Search for Nb4AsP3 (C2): at what strain along [010] under uniaxial stress is the transverse strain equal to -0.50 %, within 0.06 %? Each run is a PBE calculation in Quantum ESPRESSO 7.5. Runs are available only at -2.4, -1.2, +1.2 and +2.4 %.

Starting at +1.2 % gives -0.31 %. The value so far is too high. Since a crystal that is stretched in one direction usually shrinks across it, the next setting is +2.4 %. It gives -0.62 %. Settings +1.2 % and +2.4 % bracket the target of -0.50 %. Both miss the tolerance. +2.4 % comes closest, with -0.62 %. The target would be reached at about +1.9 % on a straight line between them.